**Pressure needed for a chosen lattice parameter a in Zr3Ti5Si8 (Pmm2)**

Goal: find the pressure that gives Zr3Ti5Si8 (Pmm2) a lattice parameter a of 3.704 Å, to within 0.002 Å. Each run is a PBE calculation in VASP. The available settings are 0, 2, 4 and 6 GPa. No other settings can be run.

At 0 GPa, the first run gives 3.717 Å.

So far the result is too high. We know that pressure usually shortens the lattice parameters. This points to 4 GPa, which gives 3.693 Å.

A straight line through the last two points gives about 2.2 GPa. The nearest available setting is 2 GPa. It yields 3.704 Å.

This lies within the tolerance of the target. The search took three runs.